The question is what pressure brings the band gap of ZnO (wurtzite) to 0.826 eV, give or take 0.006 eV. It is settled by LDA calculations in FLEUR. Geometries come from an earlier relaxation with PBEsol. Calculations are limited to 0, 4, 8 and 12 GPa.

The search begins at 0 GPa, which gives 0.745 eV. Since the first run sat at the edge of the available settings and its value was too low, the remaining settings all lie on one side. Of these, 8 GPa is tried next and gives 0.823 eV. That is within the tolerance, so the search ends here.